Which of 11 crystals that contain bismuth comes to a volume per atom of 30.2 Å³, within 0.7 Å³, is found by calculating the candidates one after another with MACE-MPA-0+D3(BJ) in MACE 0.3.16.

The mean atomic mass of every candidate is already known and is listed in the table below.

```
candidate    structure  mean atomic mass (u)
BiSb3Te4Se2        R3m                124.26
TiPbBi2O6           R3                 76.90
Ba2TaBiO6         Amm2                 76.06
Si3Bi2O9        P6_3/m                 46.16
CsZr2BiO6       P4/mmm                 62.03
Ta2AgBiO7       P4/mmm                 71.89
Bi2Sb2Se3S3         Cm                 99.46
Ca4Bi2O         I4/mmm                 84.90
BiSbTe2Se           Pm                132.98
LuAl2BiO6       P4/mmm                 53.39
Ga2In2Bi3As        R3m                133.87
```

Previous results for crystals that contain bismuth point to a pattern. Those with a higher mean atomic mass tend to have a larger volume per atom, and this pattern steers the search.

The first candidate is Ba2TaBiO6, whose volume per atom comes out at 16.8 Å³.

To bring the value up toward the target, we take BiSb3Te4Se2, with a higher mean atomic mass of 124.26 u. Its result is 30.3 Å³.

This is close enough to the target of 30.2 Å³, so this crystal is the one the search was looking for, found after two runs.